**Finding a crystal with a set band gap among crystals that contain barium**

I searched 8 crystals that contain barium for one with a band gap of 1.987 eV, allowing 0.100 eV either way. The band gap of each candidate came from a separate GLLB-SC calculation in GPAW. The crystal structures themselves had been relaxed beforehand with a different method, PBE. The table below gives the mean atomic mass of each candidate, which was known in advance.

| candidate | mean atomic mass (u) |
|---|---|
| Ba3BiN (P6_3/mmc) | 127.0 |
| BaGa2As2 (P2_1/c) | 85.3 |
| BaMg2As2 (P-3m1) | 67.2 |
| BaTiO3 (P4mm) | 46.6 |
| Ba2ZnBiSb (Ima2) | 134.2 |
| BaSrMg4As4 (P-3m1) | 62.2 |
| BaBr2 (Pnma) | 99.0 |
| Ba2HfTiO6 (P4mm) | 59.7 |

The choice is guided by earlier results for crystals that contain barium: in those, a higher mean atomic mass mostly came with a smaller band gap. For the first run I took Ba2HfTiO6, and the result is 4.651 eV. That is too high, so the next candidate should have a higher mean atomic mass: BaBr2, with a mean atomic mass of 99.0 u. It gives 7.786 eV. The rule of thumb did not hold for BaBr2, whose value moved away from the target. The mean atomic mass is only part of the picture, and the search goes on. Since the value exceeds the target, the next candidate should have a higher mean atomic mass. I chose Ba2ZnBiSb (134.2 u) and obtained 0.723 eV. From a linear estimate based on the last two results, a mean atomic mass of about 127.9 u is needed. Among the remaining crystals Ba3BiN, at 127.0 u, is nearest to that. It gives 1.966 eV. This is close enough to the target of 1.987 eV, so the search ends here, after four runs.